Identifying, among films with (110) faces that contain lanthanum, a crystal with the required density of states near the Fermi level

Calculations with VASP 6.6.1, using PBEsol, are performed candidate by candidate in order to find which of 16 films with (110) faces that contain lanthanum has a density of states near the Fermi level of 1.92 states/eV per atom, within 0.08 states/eV per atom. The mean nearest-neighbour distance of every candidate is already known from previous calculations. The values are as follows.

```
candidate        crystal structure                     film  mean nearest-neighbour distance (Å)
La(110)                        fcc                   10.9 Å                               3.5267
LaMg3(110)                   Fm-3m                    5.3 Å                               3.1995
LaSe(110)                rock salt                   12.8 Å                               2.9590
LaO(110)                 rock salt                   10.8 Å                               2.4673
LaMg2ScGa2(110)                  –   9 Å, La at the surface                               2.7374
LaCeMg2(110)               Heusler                    5.4 Å                               3.1679
Ac3La2(110)                      –  10 Å, La at the surface                               3.6409
La2InAu3(110)                    –   8 Å, In at the surface                               2.8536
CaLa2YCd4(110)                   –   11 Å, Y at the surface                               3.2098
LaLuSe2(110)                     –   8 Å, Lu at the surface                               2.8399
CaLaCd2(110)               Heusler                    8.1 Å                               3.2412
LaMgAg2(110)                     –  10 Å, La at the surface                               2.9013
LaScAu2(110)                     –  10 Å, Sc at the surface                               2.8600
LaGaSb2(110)                C222_1                   12.8 Å                               2.8468
LaSb2(110)                    Cmce                    6.6 Å                               3.0356
Ca3La2(110)                      –  10 Å, La at the surface                               3.7510
```

The choice is guided by earlier results for films with (110) faces that contain lanthanum, in which the density of states near the Fermi level is mostly higher where the mean nearest-neighbour distance is larger. The first candidate is CaLaCd2(110), whose density of states near the Fermi level comes out at 1.01 states/eV per atom. As the result falls short of the target, the next candidate should have a larger mean nearest-neighbour distance. Ac3La2(110), with 3.6409 Å, yields 1.91 states/eV per atom. As the value lies within the tolerance of the target, this crystal is the one sought, found after two runs.